### Screening crystals that contain magnesium for a target minimum direct gap

I search 10 crystals that contain magnesium for a minimum direct gap of 3.795 eV, within 0.100 eV, calculating each candidate in turn with rev-vdW-DF2 in VASP. The table below lists the mean atomic mass of each candidate, which is already known.

```
candidate          mean atomic mass (u)
MgSn7O8 (R3m)                        61
MgSi2GeO6 (R3)                       25
MgIn2S4 (P6_3mc)                     55
MgCl2 (CdI2 type)                    32
MgSnSeS (P-6m2)                      64
MgSnSe2 (P4mm)                       75
Sr2MgS3 (P-3m1)                      49
MgTe (R-3m)                          76
MgGe2SnS5 (P3m1)                     50
Mg2ZnSn3O6 (Pm)                      47
```

Earlier results for crystals that contain magnesium show that those with a higher mean atomic mass mostly have a smaller value of minimum direct gap. I use this to choose the next candidate.

The first candidate is MgSn7O8, with a minimum direct gap of 1.041 eV. Too low, so I move to a lower mean atomic mass and pick MgCl2 (32 u). The result is 5.388 eV. A linear estimate from the last two results gives a mean atomic mass of roughly 43 u. The closest remaining candidate is Mg2ZnSn3O6 (47 u), which yields 1.648 eV. No untried candidate has a mean atomic mass in the window from 32 u to 47 u, which is where the results and the search rule point. I therefore end the search after three runs. The nearest value came from MgCl2: 5.388 eV.